A wanted effective electron mass among crystals of space group R3m: search notes

Target: an effective electron mass of 0.56 mₑ (tolerance 0.02 mₑ) among 11 crystals of space group R3m. I run TPSS in VASP 6.6.1 on one candidate after another. Earlier calculations give the following band gap for the candidates:

| candidate | band gap (eV) |
|---|---|
| YInN2 | 0.61 |
| Tl3AsO3 | 1.36 |
| MgCdTeS | 0.96 |
| IrHS2 | 1.55 |
| ScAlO3 | 2.70 |
| Si4GePbN8 | 0.94 |
| Sc2AlInN4 | 1.02 |
| MgHgTeSe | 0.37 |
| AlBN2 | 3.18 |
| AlInP2 | 1.43 |
| AlBP2 | 0.68 |

Among crystals of space group R3m, a larger band gap has mostly gone with a larger effective electron mass in earlier results, so I let the band gap guide my choice.

First candidate: MgCdTeS. Its effective electron mass comes out as 0.16 mₑ. The result is too low. Next is IrHS2, with a band gap of 1.55 eV, which is larger. It gives 0.55 mₑ. That is the one. I stop here.